**Matching a target electron affinity within a set of sheets that contain selenium**

Among 13 sheets that contain selenium, one with an electron affinity of 4.4 eV ± 0.1 eV is sought. Each candidate is calculated in turn, using rev-vdW-DF2 in CP2K. The table below lists the band gap of every candidate, taken from earlier calculations.

```
candidate           form  band gap (eV)
PtSnSe2S2       2 layers            0.8
ZrHfSe4         2 layers            0.4
GeSe            4 layers            0.9
Pt3Se4S2    single layer            1.4
ZrHf3Se6S2  single layer            0.5
Bi2TeSe2    single layer            1.0
PbBi2Se4        2 layers            0.5
GeSn2Se6        2 layers            0.3
PbSe        single layer            1.4
PtSnSe4     single layer            0.8
W2MoSe2S4   single layer            1.7
PtSnSe3S        2 layers            0.6
MoTeSe      single layer            1.2
```

For sheets that contain selenium, earlier results indicate that electron affinities mostly fall as band gaps rise. Candidates are chosen accordingly.

First candidate: GeSn2Se6. Its electron affinity is 5.8 eV. A candidate with a larger band gap should bring the value down. The next one is Bi2TeSe2, whose band gap is 1.0 eV, and it gives 5.2 eV. Too high. Next is Pt3Se4S2, with the larger band gap of 1.4 eV, giving 4.4 eV. This is the crystal that was sought. The search ends.